Out of 14 crystals that contain indium, I wanted one whose minimum direct gap came to 0.75 eV within 0.09 eV. I ran LDA calculations in Quantum ESPRESSO, one candidate after another. The structures were not relaxed in these runs, as that had already been done with PBE.

I already had the mean atomic mass for all candidates:

| candidate | structure | mean atomic mass (u) |
|---|---|---|
| ScInO3 | C2/m | 41.6 |
| ScAl2InO6 | P2_1/c | 31.0 |
| AlInAs2 | P-4m2 | 72.9 |
| InS | I4/mcm | 73.4 |
| ScInN2 | R-3m | 46.9 |
| GaInN2 | I-42d | 53.1 |
| Rb6AlInO6 | Cm | 53.6 |
| In2O3 | Ia-3 | 55.5 |
| Y2Sc4InN7 | R3m | 40.8 |
| Sc2AlGaIn2N6 | Cm | 41.7 |
| In2SiGeO7 | Cm | 40.2 |
| AlGa2InO6 | R3 | 37.7 |
| YSc2AlIn2N6 | Cm | 43.3 |
| InCuO2 | P6_3/mmc | 52.6 |

For crystals that contain indium, a higher mean atomic mass had mostly gone with a smaller minimum direct gap in earlier results. I chose candidates with that in mind. My first pick was YSc2AlIn2N6, with a result of 1.78 eV. The result was above the target, so the next candidate needed a higher mean atomic mass. I chose In2O3 (55.5 u), which gave 0.80 eV. Since that was close enough to 0.75 eV, this crystal was the one sought.